Calculations with SevenNet-l3i5 in SevenNet, done for one candidate at a time, are used to find which of 8 crystals that contain silicon has a formation energy of -0.524 eV/atom, within 0.080 eV/atom.

The table below lists the mean nearest-neighbour distance of each candidate, taken from earlier calculations.

| candidate | structure | mean nearest-neighbour distance (Å) |
|---|---|---|
| Co8Si7Ge | R3 | 2.3272 |
| Pd2Si | P6_3/mmc | 2.5586 |
| Zr5AlSiC3 | R3m | 2.4326 |
| Si5GeSnC5 | P3m1 | 1.9548 |
| CsAlSiO4 | Pnc2 | 1.8436 |
| TaSiGe | F222 | 2.6035 |
| Si2Ge3Sn | Imm2 | 2.4610 |
| SnSiO4 | P321 | 1.7581 |

Among crystals that contain silicon, a larger mean nearest-neighbour distance has mostly gone with a higher formation energy in earlier results, and the search uses this as a guide. First comes TaSiGe, whose formation energy comes out as -0.325 eV/atom. With the value above the target, Si2Ge3Sn is tried next for its smaller mean nearest-neighbour distance of 2.4610 Å. The result is 0.031 eV/atom. The result for Si2Ge3Sn moved away from the target, against the rule of thumb, so the mean nearest-neighbour distance is not all that counts. The search continues. With the value above the target, Co8Si7Ge is tried next for its smaller mean nearest-neighbour distance of 2.3272 Å. The result is -0.579 eV/atom. This is the crystal that was looked for, and the search ends here.